For KNaFeF4 (I4mm), we seek the strain along [001] under uniaxial stress that yields a uniaxial stress of 0.69 GPa to within 0.10 GPa, by means of SevenNet-l3i5+D3(BJ) calculations in SevenNet. The search is restricted to the discrete settings -2, -1, +1 and +2 %.

A first run is performed at +2 % and gives 1.30 GPa.
The result to date is too high. It is established that more stretching needs more tensile stress, so the search continues with -1 %, for which a value of -0.75 GPa is obtained.
A linear estimate based on the last two runs places the target near +1.1 %. The closest setting available is +1 %, which yields 0.69 GPa.
The target is reproduced within the tolerance, and the search terminates at this point.